Selection from crystals that contain aluminium by Young's modulus

Which of 12 crystals that contain aluminium has a Young's modulus of 158 GPa, within 7 GPa? Candidates were calculated one at a time with LDA in CP2K. Values of the formation energy from earlier calculations are given below for all candidates.

```
candidate     structure  formation energy (eV/atom)
La3Al        Cu3Au type                      -0.193
AlInO3              R3c                      -2.555
AlIn2Sb3           P3m1                      -0.128
AlIn3SbAsP2          Cm                      -0.221
Al2InSbP2         I-4m2                      -0.311
ScAl3N4           P-43m                      -1.739
Al4Se3S            P3m1                      -0.777
Al2PN             P-4m2                      -0.962
Al3P2N             Imm2                      -0.853
Al2GaSb2As         Imm2                      -0.241
ZrTiAl6          P4/nmm                      -0.486
Al2GaAg3Se6          C2                      -0.495
```

The choice was guided by earlier results for crystals that contain aluminium, in which a higher formation energy mostly went with a lower Young's modulus.

For AlIn2Sb3, the first candidate, the Young's modulus came out as 65 GPa. Too low, so the search moved to a lower formation energy, choosing Al3P2N at -0.853 eV/atom. It gave 158 GPa. The crystal sought had been found, after two runs.